### Which of the crystals of space group Immm has the bulk modulus we want

Among 12 crystals of space group Immm, is there one whose bulk modulus comes to 65.92 GPa, within 8.00 GPa? The bulk modulus of each candidate is worked out in turn, using PET-MAD-S 1.6 in UPET. The table that follows sets out the volume per atom for each candidate, taken from earlier calculations.

```
candidate  volume per atom (Å³)
Ba3Al2In2                36.695
Sc2GaN3                  10.756
Sc2AlN3                  10.347
Hf3CN2                   11.935
Ga2InN3                  10.490
Hf4WC5                   11.922
ZrHfB4                   10.030
Al2Sn                    19.739
W3MoSi8                  13.312
Sc2InN3                  11.768
ScTi2N3                  10.083
Ba2SrS3                  31.263
```

Earlier results for crystals of space group Immm show that those with a larger volume per atom mostly have a lower bulk modulus, which helps to guide the choice. Beginning with Hf4WC5, we obtain a bulk modulus of 245.90 GPa. Too high, so we turn to a larger volume per atom, choosing Ba2SrS3 (31.263 Å³), which gives 47.00 GPa. The result falls short, pointing to a crystal with a smaller volume per atom. We take Al2Sn, at 19.739 Å³, and obtain 63.14 GPa. With that result, the search has found its crystal, after three runs.